The question is at which pressure the lattice parameter c of ZnSnO2 (Pm) reaches 11.00 Å, within 0.01 Å. Calculations with PBE+D3(BJ) in GPAW provide the answer. Only the settings 0, 2, 4 and 6 GPa can be examined, as the runs are restricted to these values.

The value obtained at 0 GPa, the starting point, is 11.07 Å.

Because pressure usually shortens the lattice parameters, a result that is too high points to the side of the range where 2 GPa lies, and the run at that setting gave 11.00 Å.

That result falls within the tolerance, which brought the search to an end.